The question is at which biaxial strain in the (010) plane the in-plane stress of Si4Ge3Sn2C3 (Cm) reaches -3.205 GPa, within 0.600 GPa. We answer it with r2SCAN calculations in VASP 6.6.1. The settings we can actually compute are -2.4, -1.2, +1.2 and +2.4 %, and no others.

We start at +2.4 % and get 5.622 GPa. The value so far is too high. Since more stretching needs more tensile stress, the next setting to try is +1.2 %, and it gives 2.834 GPa. A linear estimate through the last two runs points to about -1.4 %. We run the nearest setting, -1.2 %, and obtain -3.199 GPa. The result matches -3.205 GPa within the tolerance, which ends the search after three runs.